We want to find which of 10 crystals of four elements has a formation energy of -0.54 eV/atom, within 0.07 eV/atom. We calculate the formation energy for one candidate at a time with PBEsol in the unnamed code.

Earlier calculations give the volume per atom of each candidate, as listed below.

```
candidate           volume per atom (Å³)
TiTaIrMo (F-43m)                    15.4
HfTa3Nb2N6 (P3m1)                   10.6
Cu8SeSO2 (F-43m)                    16.2
ScHg2SbO6 (Fm-3m)                   12.7
Al3NiCuRu (Cmcm)                    12.9
ZrSnPb2O6 (Fm-3m)                   13.8
In5SbAs2P2 (Imm2)                   28.2
CaSc2ZrO6 (P4/mmm)                  12.2
Lu3Si5N9O (Pbcm)                    11.5
AlAgSiSe4 (I-4)                     23.7
```

Earlier results for crystals of four elements show that those with a larger volume per atom mostly have a higher formation energy. I use this to guide the choice.

We start with ScHg2SbO6, whose formation energy comes out at -1.32 eV/atom. Because the result is too low, we move to a larger volume per atom and choose Cu8SeSO2 (16.2 Å³). Its result is -0.14 eV/atom. A linear estimate from the last two results points to a volume per atom of about 15.0 Å³. TiTaIrMo comes closest among those left, with 15.4 Å³, and gives -0.58 eV/atom. This matches -0.54 eV/atom within the tolerance, so the search ends here after three runs.